Calculations with PBEsol in VASP 6.6.1 were run one candidate at a time to find which of 14 crystals of space group C2 had a density of 3.984 g/cm³, within 0.200 g/cm³.

The known mean atomic mass of each candidate is given below.

| candidate | mean atomic mass (u) |
|---|---|
| In2Ag2Te3Se | 113.4 |
| LiAl4Cu3O8 | 27.1 |
| ZrTi2O6 | 31.4 |
| Lu2NbVO8 | 51.8 |
| ZnGa2Se2S2 | 61.0 |
| Ga3InB2P6 | 44.3 |
| Pb3P2O8 | 62.4 |
| Ga5Sb3N2 | 74.2 |
| Hf3Si3P8 | 62.0 |
| ZrHfTeSeS2 | 90.1 |
| LuScTa2O8 | 59.2 |
| AuAsP2O7 | 40.5 |
| Al8Cu3Ru | 42.3 |
| V4Pd5Pt3 | 110.1 |

The choice of the next candidate followed earlier results for crystals of space group C2, in which a higher mean atomic mass was mostly accompanied by a higher density. The calculation for the first candidate, Pb3P2O8, gave 7.412 g/cm³. Since the value was too high, the next candidate had a lower mean atomic mass. This was LiAl4Cu3O8, with a mean atomic mass of 27.1 u, and it gave 3.997 g/cm³. This crystal met the requirement, and no further candidates were checked.